# The volume per atom of Na5InS4 (P2_1/m) as a function of share of S replaced by Se

The aim is to determine at which share of S replaced by Se the volume per atom of Na5InS4 (P2_1/m) reaches 24.04 Å³, within 0.10 Å³. This is addressed with calculations at the PBEsol level in VASP. Calculations are available only at 0, 37.5, 50, 87.5 and 100 %.

Initially, a run is made at 0 %. It returns 22.89 Å³. A value that is too low at the very edge of the range leaves only one direction open. Accordingly, 50 % is tried next, with a result of 24.48 Å³. A linear estimate from the last two runs places the target at about 36 %. The run is made at 37.5 %, the nearest available setting, and gives 24.08 Å³. This result, 24.08 Å³ at 37.5 %, lies within the tolerance, and the search is concluded after three runs.